Which of 10 crystals of four elements has a formation energy of -2.3356 eV/atom within 0.0900 eV/atom? To answer this, the formation energy was calculated candidate by candidate using WC in SIESTA. The table below lists the mean nearest-neighbour distance of each candidate as known from earlier calculations.

<table>
<tr><th>candidate</th><th>structure</th><th>mean nearest-neighbour distance (Å)</th></tr>
<tr><td>Zr2TaNb2N5</td><td>R3m</td><td>2.2143</td></tr>
<tr><td>GaGeBiTe4</td><td>I-4m2</td><td>2.9324</td></tr>
<tr><td>TiNbV2O8</td><td>Pm</td><td>1.9220</td></tr>
<tr><td>GaGeBiS4</td><td>I-4m2</td><td>2.5847</td></tr>
<tr><td>Cu7Ag2Sn2Bi</td><td>P3m1</td><td>2.6529</td></tr>
<tr><td>Mg3CdSe2S2</td><td>Pm</td><td>2.5174</td></tr>
<tr><td>ZnCdSnO4</td><td>Imma</td><td>2.0616</td></tr>
<tr><td>Al3FeNi3Cu</td><td>P4mm</td><td>2.4504</td></tr>
<tr><td>Y6ZnSiN8</td><td>Pm</td><td>2.1220</td></tr>
<tr><td>Y2Si3N4O3</td><td>P-42_1m</td><td>1.8001</td></tr>
</table>

The choice of candidates relied on earlier results for crystals of four elements, in which the formation energy is mostly higher where the mean nearest-neighbour distance is larger. Starting with GaGeBiTe4, the formation energy comes out as -0.0256 eV/atom. The value lies above the target. Y6ZnSiN8, whose mean nearest-neighbour distance is smaller at 2.1220 Å, was calculated next and gives -1.6147 eV/atom. Too high. Moving to a smaller mean nearest-neighbour distance, the next candidate is Y2Si3N4O3 (1.8001 Å), which yields -2.3209 eV/atom. With this result within the tolerance, the search is complete. It required three runs.